The thickness of a film with (110) faces at which the band gap of InAs (zinc blende) reaches 0.402 eV, within 0.060 eV, is sought by calculations with LDA in GPAW. The crystal structures had been relaxed beforehand with PBE. No settings other than 4.4, 8.7, 13.1 and 17.5 Å were considered in the runs.

The search is started at 17.5 Å, which gives 0.212 eV.
The first run was made at the extreme setting and gave a value that is too low, so only settings on one side remain. The next run, at 13.1 Å, gives 0.371 eV.
This is within the tolerance, and the search is ended.